For TiSiC2 (P3m1), the electron affinity should come to 2.893 eV, within 0.005 eV, and the task is to find the thickness of a film with (11-20) faces that does this. Calculations are made with HSE06 in VASP. All structures had first been relaxed using PBEsol. For reference, the settings that can be run are 4.9, 6.5, 8.1 and 9.7 Å. Values in between cannot be computed directly.

The first run, at 8.1 Å, gives 2.904 eV. That is higher than wanted. A second run at 9.7 Å, to find the direction, gives 2.892 eV. That is close enough to the target of 2.893 eV, and the search stops after two runs.